The target is a minimum direct gap of 0.959 eV for KAg2AsO4 (I-42m), with a tolerance of 0.020 eV. The thickness of a film with (100) faces is varied between runs, each calculated with r2SCAN in VASP 6.6.1. At settings other than 5.9, 8.8, 11.8 and 14.7 Å, no runs could be done.

The first run, at 5.9 Å, gives 1.292 eV.
The first run was made at one end of the available range of settings, and its value was too high. Only settings on one side therefore remain, and the next run, at 8.8 Å, gives 1.084 eV.
The change was in the right direction but insufficient, so the setting is moved further to 11.8 Å. This gives 0.962 eV.
The result therefore agrees with the target of 0.959 eV within the tolerance, and no further run is needed.